The task is to find the pressure at which KHf2BiO6 (Pmm2) has a lattice parameter b of 8.1749 Å, within 0.0080 Å. The calculations are carried out with PBEsol in GPAW. The runs are restricted to 0, 2.5, 5, 7.5 and 10 GPa, and no other settings can be used.

At 0 GPa, the first calculation gives 8.2927 Å. The value so far is too high. Since pressure usually shortens the lattice parameters, the next setting should be 5 GPa, which gives 8.2089 Å. A straight line through the last two runs reaches the target at about 7.0 GPa. The nearest available setting is 7.5 GPa, which gives 8.1711 Å. This result is close enough to the target, so no further runs are needed.

The following table gathers the runs described above, listed in the order they were done.

```
pressure (GPa),b (Å)
0,8.2927
5,8.2089
7.5,8.1711
```